# A crystal with the chosen mean nearest-neighbour distance among crystals of space group P4_2/nmc

The question is which of 10 crystals of space group P4_2/nmc has a mean nearest-neighbour distance of 2.2600 Å, within 0.0300 Å. The mean nearest-neighbour distance is calculated for one candidate at a time with MACE-MPA-0+D3(BJ) in MACE.

The mean atomic mass of each candidate is already known and is listed below.

```
candidate  mean atomic mass (u)
GeS2                      45.58
SnO2                      50.24
TiO2                      26.62
ZrO2                      41.07
CdI2                     122.07
SiS2                      30.74
SnS2                      60.94
HfO2                      70.16
Zn3P2                     51.62
HgI2                     151.46
```

Among crystals of space group P4_2/nmc, the mean atomic mass and the mean nearest-neighbour distance have mostly risen together in earlier results: where the mean atomic mass is higher, the mean nearest-neighbour distance is usually larger. The search uses this as a guide.

The first candidate is SiS2, and its mean nearest-neighbour distance comes out as 2.1542 Å. Since the value is too low, a higher mean atomic mass is needed. GeS2 has 45.58 u and gives 2.2510 Å. That matches the target of 2.2600 Å, and the search stops after two runs.